**Tuning the minimum direct gap of Zr3Hf2O10 (R-3m) by pressure**

Aim: to find the pressure at which the minimum direct gap of Zr3Hf2O10 (R-3m) reaches 3.72 eV, within 0.01 eV. Method: PBE calculations in VASP. The available settings are limited to 0, 2.5, 5, 7.5 and 10 GPa, and each run uses one of these.

An initial run at 0 GPa returns 3.69 eV. Since the result at the extreme setting was already too low, the search continues on the one remaining side with 2.5 GPa, which gives 3.73 eV. That lies within the tolerance, and no further runs are needed.